**Screening crystals that contain scandium for a target maximum zone-centre phonon frequency without LO shift**

Out of 12 crystals that contain scandium, one is sought whose maximum zone-centre phonon frequency without LO shift equals 260 cm⁻¹ within 20 cm⁻¹. The maximum zone-centre phonon frequency without LO shift is computed candidate by candidate with PBEsol in VASP. Earlier calculations give the bulk modulus of each candidate. The values are listed below.

| candidate | structure | bulk modulus (GPa) |
|---|---|---|
| YSc2AlN4 | I4/mmm | 201.5 |
| ScAl5N6 | P3m1 | 188.5 |
| Sc3Al3InN7 | I4mm | 211.9 |
| ScPt2 | cubic Laves | 202.2 |
| NaScF4 | R-3m | 66.5 |
| YScIn2N4 | C2/m | 181.2 |
| Sc3InN4 | P4/mmm | 202.7 |
| ScAlN2 | P4/mmm | 226.9 |
| ScTlSe2 | R-3m | 49.8 |
| Sc3AlC | Pm-3m | 106.4 |
| YScGa2N4 | R-3m | 201.1 |
| Sc3C2Br | P-3m1 | 106.8 |

Among crystals that contain scandium, the bulk modulus and the maximum zone-centre phonon frequency without LO shift mostly rise together, according to earlier results. The search uses this relation.

NaScF4 is calculated first. The result is 480 cm⁻¹. This result is too high. A crystal with a lower bulk modulus is taken next. This is ScTlSe2, with a bulk modulus of 49.8 GPa, and it gives 264 cm⁻¹. With this result the sought crystal is found. The search is complete.